Calculations with PBEsol in VASP 6.6.1 were made one candidate at a time to find which of 10 crystals of space group P3m1 had a volume per atom of 12.2 Å³, with a tolerance of 0.5 Å³. For every candidate, the mean atomic mass had been known beforehand. The values are given below.

| candidate | mean atomic mass (u) |
|---|---|
| SiPbP2 | 74.31 |
| Ga2BAs3 | 62.50 |
| NiAg | 83.28 |
| FeCoNi | 57.82 |
| LaFe3O6 | 40.24 |
| ScInB2N4 | 29.68 |
| Ba2Sr3Ta2Nb2O15 | 55.22 |
| Si2Sn3C3 | 56.04 |
| Zn2SnS3 | 57.61 |
| Si6GePb2C7 | 46.23 |

Earlier results for crystals of space group P3m1 had shown that those with a higher mean atomic mass mostly had a larger volume per atom, and this guided the choice.

A first calculation, for Zn2SnS3, gave a volume per atom of 22.7 Å³. As the value was above the target, ScInB2N4 was calculated next, having a lower mean atomic mass, 29.68 u. It gave 10.2 Å³. A straight line through the two most recent results met the target at a mean atomic mass of about 34.15 u. Since LaFe3O6 came nearest with 40.24 u, it was taken next and gave 12.2 Å³. This crystal was therefore the one sought, and the search ended after three runs.